Calculations with PBE in VASP 6.6.1 are used to establish the strain along [010] under uniaxial stress that gives InCu3Ag2Sn2 (Pm) a volume per atom of 18.897 Å³, to within 0.008 Å³. Calculations are available only at the settings -1, 0, +1 and +2 %.

The search is begun at 0 %, where 18.794 Å³ is found.

So far the value is too low. It is known that stretching a crystal usually gives it more volume, and the search is therefore moved to +1 %, where 18.843 Å³ results.

A linear estimate from the last two results places the target near +2.1 %. The closest setting available is +2 %, which yields 18.898 Å³.

Agreement with the target within the tolerance is reached, and the search is closed, three runs having been made.